The aim here is to find the biaxial strain in the (0001) plane at which WSeS (R3m) attains a density of 8.917 g/cm³, to within 0.010 g/cm³. The answer comes from calculations with PBE+D3(BJ), run in VASP 6.6.1. Within this study, a crystal can be computed at -0.75, 0, +0.75 and +1.5 % only.

Starting at 0 % gives a value of 8.820 g/cm³.

It is well established that stretching a crystal usually lowers its density. As the current result was too low, the setting -0.75 % was the sensible next choice, and it returned 8.918 g/cm³.

The value is acceptably close to 8.917 g/cm³, and no further runs are required.